### Finding the biaxial strain in the (0001) plane that gives ScGaN2 (P3m1) a target mean nearest-neighbour distance

Calculations with PET-OMat-S in UPET are used to find at which biaxial strain in the (0001) plane the mean nearest-neighbour distance of ScGaN2 (P3m1) comes to 2.0011 Å, within 0.0020 Å. The available settings are -3, -1.5, 0, +1.5 and +3 %. No other settings can be run.

First run: 0 %, giving 2.0057 Å. The value so far is too high. Since stretching a crystal usually moves its atoms apart, the next setting is -1.5 %. It gives 1.9978 Å. Between -1.5 % and 0 % there is no further setting to try. Their results enclose 2.0011 Å, yet neither is within the tolerance. The closer one is -1.5 %, at 1.9978 Å. A linear estimate places the target near -0.9 %.